### Pressure and the lattice parameter a of GaBAs2 (R3m)

At which pressure does the lattice parameter a of GaBAs2 (R3m) reach 3.60 Å, within 0.01 Å? Calculations with LDA in SIESTA 5.4.2 answer this. The available settings are 0, 3, 6 and 12 GPa. No others can be used.

The first run, at 0 GPa, gives 3.68 Å.

The current result is too high. Because pressure usually shortens the lattice parameters, the search turned to 3 GPa, which gave 3.64 Å.

A straight line through the last two runs reaches the target at about 6.0 GPa. The nearest available setting is 6 GPa. It gives 3.60 Å.

The result lies within the tolerance. No further runs are needed.

All runs described above are listed here in order.

```
pressure (GPa)  a (Å)
0                3.68
3                3.64
6                3.60
```